We seek the pressure at which Ga2B2AsN3 (Pmm2) has a band gap of 1.80 eV, to within 0.02 eV. The band gap is calculated with HSE06@PBE using GPAW 26.7.0. These calculations start from structures relaxed with rev-vdW-DF2. Consider only 0, 2, 4, 6 and 8 GPa, since runs at any other setting are not possible here.

At 4 GPa, the calculation yields 1.85 eV.

Too high. To learn which way to move, a second run follows at 6 GPa, giving 1.80 eV. The tolerance is satisfied, and the search is complete.